## Finding the pressure that gives LuNi2B2C (I4/mmm) a chosen lattice parameter a

This record follows a search for the pressure that brings the lattice parameter a of LuNi2B2C (I4/mmm) to 3.4600 Å, within 0.0020 Å. All runs used PBE in the unnamed code. Keep in mind that runs exist for 0, 2, 4 and 6 GPa only.

A first calculation at 0 GPa yields 3.4710 Å. Given that the value is too high and that pressure usually shortens the lattice parameters, the appropriate next setting is 4 GPa. It yields 3.4475 Å. A linear estimate from the last two runs puts the target near 1.9 GPa. We use the closest available setting, 2 GPa, and get 3.4590 Å. This meets the target within the tolerance. In total the search took three runs.